For GaAlSb2 (R3m), the biaxial strain in the (0001) plane is sought at which the volume per atom amounts to 29.061 Å³, with a tolerance of 0.080 Å³. Calculations with PET-MAD-S 1.6 in UPET serve to find it. The settings open to calculation are restricted to -1, 0, +1 and +2 %.

The starting point is 0 %, for which 29.226 Å³ is found. Because the current result is too high and stretching a crystal usually gives it more volume, the search proceeds to −1 %. The value found there is 28.812 Å³. Neither −1 % nor 0 % gives a result within the tolerance, even though these two neighbouring settings bracket the target of 29.061 Å³. The closer of the two is 0 %, with 29.226 Å³. By linear interpolation, the target would be met at about −0.4 %.